Target: a lattice parameter a of 9.404 Å for K2PbClF6 (Fm-3m), within 0.010 Å. Setting: pressure. Method: r2SCAN in VASP 6.6.1. Calculations are available only at 0, 0.5, 1 and 2 GPa.

The search begins at 0 GPa, with a result of 9.483 Å.

The current result is too high. It is known that pressure usually shortens the lattice parameters. The search therefore moves to 0.5 GPa, which gives 9.410 Å.

It matches the target of 9.404 Å within the tolerance. No further runs are needed.